Sifting through crystals of space group P3m1 that contain sulfur for a given minimum direct gap

Calculations with PBEsol+U in VASP are made one candidate at a time, to find which of 15 crystals of space group P3m1 that contain sulfur has a minimum direct gap of 1.171 eV, within 0.070 eV.

Already on hand for all candidates is the mean atomic mass, given below.

```json
[
  {"candidate": "Pb2SeS", "mean atomic mass (u)": 131.36},
  {"candidate": "MgPbS2", "mean atomic mass (u)": 73.91},
  {"candidate": "ZnPbS2", "mean atomic mass (u)": 84.17},
  {"candidate": "MgCd3Se2S2", "mean atomic mass (u)": 72.95},
  {"candidate": "Cd3SnSe2S2", "mean atomic mass (u)": 84.75},
  {"candidate": "Zn5CdS6", "mean atomic mass (u)": 52.64},
  {"candidate": "ZnCdSeS", "mean atomic mass (u)": 72.21},
  {"candidate": "Zn5PbS6", "mean atomic mass (u)": 60.54},
  {"candidate": "MgZn5S6", "mean atomic mass (u)": 45.30},
  {"candidate": "Mg2SeS", "mean atomic mass (u)": 39.91},
  {"candidate": "HgPbS2", "mean atomic mass (u)": 117.98},
  {"candidate": "Zn5HgS6", "mean atomic mass (u)": 59.99},
  {"candidate": "Mg3Zn3SeS5", "mean atomic mass (u)": 42.36},
  {"candidate": "BeCd3Se2S2", "mean atomic mass (u)": 71.04},
  {"candidate": "ZnCd3Se2S2", "mean atomic mass (u)": 78.08}
]
```

For crystals of space group P3m1 that contain sulfur, earlier calculations suggest that the minimum direct gap is mostly smaller when the mean atomic mass is higher. The choice of candidates follows that trend.

First up is Cd3SnSe2S2, with a result of 0.856 eV. Since the value is below the target, MgCd3Se2S2 follows, its mean atomic mass of 72.95 u being lower. It returns 1.027 eV. Joining the last two results with a straight line points to a mean atomic mass of roughly 63.01 u. That makes Zn5PbS6, with 60.54 u, the next choice. It returns 1.034 eV. Below the target, then. Next in line is Zn5CdS6, chosen for its lower mean atomic mass of 52.64 u, and it gives 1.834 eV. By a linear estimate from the last two results, the target lies near a mean atomic mass of 59.19 u. The closest remaining candidate is Zn5HgS6, at 59.99 u, which yields 1.124 eV. This crystal fits, and the search ends here.